**Finding the biaxial strain in the (11-20) plane that gives AlGa2As2P (P3m1) a chosen effective electron mass**

Goal: an effective electron mass of 0.069 mₑ for AlGa2As2P (P3m1), within 0.002 mₑ, by choosing the biaxial strain in the (11-20) plane. Method: PBEsol, run in the unnamed plane-wave code. Only the settings -1.5, 0, +0.75 and +1.5 % are open to us.

The starting point is +1.5 %. There the value is 0.059 mₑ. The first run used an extreme setting. Its value is too low. Only settings on one side remain. The next run uses 0 %. It gives 0.068 mₑ. This meets the target within the tolerance. The search took two runs.